We look for the biaxial strain in the (001) plane that brings the mean nearest-neighbour distance of Sr2ZrSnO6 (I4/m) to 2.1953 Å (tolerance 0.0009 Å), calculating with rigid-ion Morse in LAMMPS 22 Jul 2025. Only the settings 0, +0.75, +1.5 and +2.25 % are available for runs.

We start at +1.5 % and obtain 2.1878 Å.

Stretching a crystal usually moves its atoms apart. With the value so far too low, the search continues at +2.25 %, which yields 2.1947 Å. With this result inside the tolerance, the search is complete.